This entry looks for a transverse speed of sound of 2.87 km/s, to within 0.05 km/s, among 17 crystals that contain zirconium, calculating one candidate at a time with MACE-MPA-0 in MACE 0.3.16.

Previous calculations give these volumes per atom for the candidates.

| candidate | structure | volume per atom (Å³) |
|---|---|---|
| Sr2ZrHfO6 | P4/m | 14.20 |
| Ba2ZrRuO6 | P4/mmm | 14.49 |
| Zr2Hf2CN3 | P-3m1 | 12.26 |
| Sr2ZrTiO6 | Amm2 | 13.59 |
| ZrHf2Ti3N6 | Cm | 10.89 |
| ZrNbSiGe | Pmmm | 17.45 |
| Zr2CO | R-3m | 12.71 |
| ZrCrCN | P4/mmm | 10.66 |
| ZrHfTi2NbN5 | Imm2 | 10.92 |
| Ba2SrZr3O9 | Pmm2 | 15.23 |
| ZrHfSn2O8 | P-4m2 | 14.44 |
| Zr3HfO8 | C222 | 14.82 |
| ZrVSiC | P4/mmm | 13.93 |
| Zr5C2O3 | R-3m | 12.73 |
| Zr3C | R-3c | 18.86 |
| ZrO2 | Pbca | 13.91 |
| Ba2ZrRuO6 | C2/m | 14.67 |

Among crystals that contain zirconium, a larger volume per atom has mostly gone with a lower transverse speed of sound in earlier results, so the choice is made with that in mind. A first calculation on Ba2SrZr3O9 returns 3.73 km/s. With the value too high, Zr3C comes next for its larger volume per atom of 18.86 Å³, and it gives 2.60 km/s. The two most recent results, joined by a straight line, point to a volume per atom of roughly 17.99 Å³. ZrNbSiGe, with 17.45 Å³, is the nearest remaining candidate, and its calculation gave 2.87 km/s. Found it. This crystal meets the tolerance after three runs.